We want to find the pressure at which TiCoNiSi6 (P3m1) has a density of 4.545 g/cm³, to within 0.010 g/cm³. The calculations are done with PBE in VASP. Keep in mind that calculations are possible at 0, 2.5, 5 and 7.5 GPa and at no other settings.

We start at 0 GPa and obtain 4.330 g/cm³. Known from physics: pressure raises the density. With the current value too low, the search moves to 2.5 GPa and obtains 4.403 g/cm³. Drawing a straight line through the last two results, we expect the target near 7.4 GPa. The closest setting we can use is 7.5 GPa. It gives 4.539 g/cm³. That is close enough to the target, and no further run is needed.